To find the pressure that brings the mean nearest-neighbour distance of Sc2GaIn2N5 (R3m) to 2.235 Å (within 0.003 Å), I ran a series of PET-OMat-S calculations with UPET. For this one, runs can be done at 0, 5, 10 and 20 GPa and nowhere in between.

The run at 20 GPa is the starting point, and it yields 2.188 Å. At this point the result is too low. The physics helps here: pressure usually brings the atoms closer together. So 10 GPa is the sensible next step, and it returns 2.217 Å. The linear estimate through the last two runs is about 3.8 GPa. Running the nearest setting, 5 GPa, gives 2.235 Å. The result is within the tolerance around the target, which ends the search after three runs.